# Target volume per atom for HfC (rock salt): search over share of C replaced by N

The share of C replaced by N is sought at which HfC (rock salt) has a volume per atom of 11.97 Å³, to within 0.04 Å³. The volume per atom is calculated with PBE using SIESTA. Calculations are available only at the following settings: 0, 25, 50, 75 and 100 %.

A first calculation at 0 % gives 12.59 Å³.

The first run used the extreme setting at one end of the available range, and its value was already too high. Only settings on one side of it could therefore bring the value down, and the next run used 50 %, which gave 12.20 Å³.

The linear estimate from the last two runs is about 79 %. The run is made at 75 %, the nearest available setting, and gives 11.99 Å³.

The result agrees with the target of 11.97 Å³ within the tolerance, so no further runs were made.